For YAl3N4 (Cmmm), which share of Al replaced by In brings the lattice parameter a to 6.15 Å, within 0.03 Å? We calculate it with PBE, using the unnamed plane-wave code. Any run has to use one of 0, 33.3, 66.7 and 100 %. Settings in between are not available.

The first run, at 33.3 %, gives 6.38 Å. That is too high. One run does not tell us which way to go, so we try 100 % next and get 6.71 Å.

That made it worse. Going the other way, to 0 %, gives 6.14 Å. That lands within the tolerance around the target 6.15 Å, and we stop.